The question is at which strain along [110] under uniaxial stress the volume per atom of Co3NiSi8 (I4/mmm) reaches 12.942 Å³, within 0.005 Å³. Calculations with PBE in the unnamed plane-wave code answer it. The set of accessible settings is limited to -0.75, 0, +0.75 and +1.5 %.

The first run is made at 0 %. It gives 12.907 Å³. The current value is too low. It is known that stretching a crystal usually gives it more volume. The next setting is chosen on that basis. The run uses +1.5 %. It gives 12.981 Å³. The last two results define a straight line. It meets the target near +0.71 %. The next run is at +0.75 %, the nearest available setting, and gives 12.944 Å³. The condition is fulfilled. No further runs are needed.